### Matching a wanted mean nearest-neighbour distance within a set of crystals that contain phosphorus

Among 12 crystals that contain phosphorus, we look for one with a mean nearest-neighbour distance of 2.44 Å, to within 0.03 Å. Each candidate is calculated in turn with MACE-MPA-0, using MACE.

The mean atomic mass is already known for each candidate, as listed below.

| candidate | mean atomic mass (u) |
|---|---|
| Rb4CuPBr3 (P-6m2) | 75.1 |
| InBAsP (R3m) | 57.9 |
| In4Sb3P (Amm2) | 106.9 |
| Al3P2N (Imm2) | 26.2 |
| In7As2P5 (R3m) | 79.2 |
| Ga4AsPN2 (Pmm2) | 51.6 |
| GaIn5As3P3 (Cm) | 80.1 |
| Ga4InSbP4 (R3m) | 63.9 |
| ScRuP (P-62m) | 59.0 |
| AlGa2BP3N (Pm) | 35.5 |
| Ga3BP3N (Cm) | 40.9 |
| AlGaInP3 (Pm) | 50.7 |

Earlier results for crystals that contain phosphorus show that those with a higher mean atomic mass mostly have a larger mean nearest-neighbour distance, and this guides the choice.

First we calculate In4Sb3P and obtain 2.72 Å.

That is too high, so we turn to a crystal with a lower mean atomic mass: GaIn5As3P3, whose mean atomic mass is 80.1 u. It gives 2.55 Å.

Treating the last two results as lying on a straight line, we expect the target near a mean atomic mass of 62.8 u. We take Ga4InSbP4, whose mean atomic mass of 63.9 u is closest, and get 2.43 Å.

That matches the target of 2.44 Å, so this crystal is the one sought.